At which thickness of a film with (001) faces does the mean nearest-neighbour distance of Ag2Pd (Immm) reach 2.829 Å, within 0.001 Å? We answer this with PBE calculations in VASP. The available settings are 4.3, 8.6, 13 and 17.3 Å. Runs at any other setting are not possible.

The first run, at 8.6 Å, gives 2.817 Å. This is too low. One run does not show which way to go, so we try 4.3 Å. It gives 2.812 Å.

The direction was wrong. We turn around and try 13 Å. It gives 2.829 Å. This meets the target. The search is over after three runs.